Task: find the strain along [001] under uniaxial stress at which the uniaxial stress of Al5AsP4 (I-4) reached -1.1 GPa, within 0.2 GPa. Calculations were run with r2SCAN in VASP. Runs were possible only at -2.4, -1.2, +1.2 and +2.4 %.

Run 1 was made at -2.4 % and gave -2.1 GPa.

Since the value was too low and more stretching needs more tensile stress, the setting was moved to -1.2 %. That run gave -1.1 GPa.

That met the target within the tolerance. The search was closed after two runs.